Among 12 crystals of space group I4mm that contain oxygen, we look for one that reaches an elastic constant C13 of 87.35 GPa, within 2.00 GPa, calculating each candidate with SevenNet-l3i5 in SevenNet 0.13.0. Earlier calculations give the formation energy of each candidate, as the following table lists.

```
candidate,formation energy (eV/atom)
CaLaAlO4,-3.19
Sr3ZrRuO7,-2.51
BaSrIrO4,-1.89
LaTiAgO4,-2.54
LaAlPbO4,-2.56
Sr3NbAlO7,-2.86
SnPbTeO2,-0.92
NaLaIrO4,-1.83
KLaIrO4,-1.84
CsLaIrO4,-1.69
NaLaTiO4,-2.96
Sr3HfSnO7,-2.79
```

Earlier results for crystals of space group I4mm that contain oxygen guide the search. In these crystals, the elastic constant C13 is mostly lower when the formation energy is higher. The first candidate, Sr3HfSnO7, gives 74.57 GPa. The value falls short, so the search moves to a lower formation energy. CaLaAlO4, at -3.19 eV/atom, returns 128.25 GPa. A linear estimate from the last two results points to a formation energy near -2.89 eV/atom. The closest remaining candidate is Sr3NbAlO7 (-2.86 eV/atom), which yields 87.18 GPa. This value meets the target of 87.35 GPa, so the search has found its crystal.